## Selecting films that contain germanium by electron affinity

The electron affinity of 9 films that contain germanium is calculated one by one with optB88-vdW in VASP 6.6.1 until one comes to 4.45 eV within 0.04 eV. Before these calculations, all structures had been relaxed with PBE. For each candidate, the band gap is known from earlier calculations:

```
candidate,crystal structure,film,band gap (eV)
Si5Ge(11-20),P3m1,"3.9 Å, H-capped",2.2
BeGeAs2(11-20),R3m,9.7 Å,0.2
SiGe(110),zinc blende,"9.9 Å, H-capped",1.2
Si2GeC(100),Pmn2_1,10.0 Å,0.4
Ge3C(11-20),P3m1,7.3 Å,0.2
Ge2TeS(010),Cm,6.0 Å,0.8
Si3Ge(100),P2/m,"19.2 Å, H-capped",0.8
GeSnSe2(11-20),R3m,6.2 Å,0.6
GeSnTeSe(11-20),R3m,4.2 Å,1.0
```

The candidates are films that contain germanium. Earlier results for films that contain germanium indicate that a larger band gap mostly comes with a smaller electron affinity, and this guides which candidate is tried. BeGeAs2(11-20) comes first and gives 5.06 eV. The result exceeds the target. Next is Ge2TeS(010), whose band gap is larger at 0.8 eV, and it gives 4.43 eV. With this result the crystal meets the target of 4.45 eV, after two runs in all.